Searching crystals of space group Cm for a target density

The goal is a crystal with a density of 3.32 g/cm³, within 0.10 g/cm³. The candidates are 11 crystals of space group Cm. We compute them one after another with PBE in VASP.

Each candidate is listed with its known mean atomic mass.

| candidate | mean atomic mass (u) |
|---|---|
| NaAl2O3 | 20.83 |
| TiAl3 | 32.20 |
| AlGa2P3 | 43.23 |
| Si5N | 25.74 |
| MgCd3Te4 | 108.99 |
| BeCd3Te4 | 107.08 |
| GaN | 41.87 |
| Ta3NbAl16 | 53.37 |
| Si2B3 | 17.72 |
| Zn2Be5Cd2HgTe10 | 93.86 |
| Al2BAs3 | 48.26 |

Among crystals of space group Cm, those with a higher mean atomic mass mostly have a higher density, according to earlier results. The search uses this trend.

Our first candidate, Si5N, yields 2.56 g/cm³. Since the value is below the target, we try AlGa2P3, with a higher mean atomic mass of 43.23 u. This gives 3.43 g/cm³. By a linear estimate, the target corresponds to a mean atomic mass of about 41.02 u. GaN, at 41.87 u, is the nearest remaining choice. It yields 5.91 g/cm³. The result for GaN moved away from the target, against the rule of thumb. The mean atomic mass is therefore not the only factor. The search continues. Since the value is above the target, we try TiAl3, with a lower mean atomic mass of 32.20 u. This gives 3.29 g/cm³. With this result inside the tolerance, the search identifies this crystal and stops.